### A search through crystals that contain scandium for a given Debye temperature

This search covers 10 crystals that contain scandium. The goal is a Debye temperature of 372.70 K, within 20.00 K. Candidates are calculated one at a time with MACE-MPA-0 in MACE 0.3.16. The following table gives the known mean atomic mass of every candidate.

| candidate | mean atomic mass (u) |
|---|---|
| ScFeO3 (R3c) | 30 |
| Sc2GaAuGe2 (Pmm2) | 84 |
| ScAlIn2N4 (C2/m) | 45 |
| Sc2InN3 (P-3m1) | 41 |
| ScAl2CNO (R-3m) | 23 |
| Sc2ZrAs2SeS (Pmmm) | 63 |
| ScNbGa2 (Pmmm) | 69 |
| YScInN3 (P2/m) | 48 |
| Sc3InFe2S8 (R-3m) | 44 |
| ScAlAu (half-Heusler) | 90 |

Earlier data on crystals that contain scandium help here. In these, the Debye temperature is mostly lower where the mean atomic mass is higher. This tells us which candidate to try. Sc2InN3 is calculated first. Its Debye temperature is 628.06 K. This is too high. So we pick a crystal with a higher mean atomic mass: ScNbGa2, with 69 u. It gives 375.47 K. The result is close enough to the target. This crystal is the answer.